The volume per atom of PaIr3 (Cu3Au type) versus the biaxial strain in the (001) plane, and where it meets the target

Here the goal is a volume per atom of 16.98 Å³ for PaIr3 (Cu3Au type), within 0.05 Å³, and the setting to vary is biaxial strain in the (001) plane. All runs use r2SCAN+SOC in the unnamed code. Runs were only possible at -2.4, -1.2, 0, +1.2 and +2.4 %, so the answer is limited to those points.

The first run, at 0 %, gives 16.78 Å³.

Here the physics helps: stretching a crystal usually gives it more volume. With the current value too low, the search moves to +1.2 %, giving 17.01 Å³.

With that, the target is met within tolerance and no further runs are needed.